Target: maximum zone-centre phonon frequency without LO shift of HfTiO4 (I-4m2) equal to 752.22 cm⁻¹, within 4.00 cm⁻¹. The pressure needed is found from LDA calculations in VASP. Runs are possible only at the following settings: 0, 5, 10 and 20 GPa.

The search begins at 0 GPa, which gives 703.84 cm⁻¹. With the first value too low and the first setting already at the edge of the range, all remaining candidates lie on one side. The run at 5 GPa followed, giving 728.02 cm⁻¹. By a straight line through the two latest results, the target lies at about 10.0 GPa. The run at 10 GPa, nearest to it, gives 749.66 cm⁻¹. Result accepted: 10 GPa gives 749.66 cm⁻¹, after three runs in all.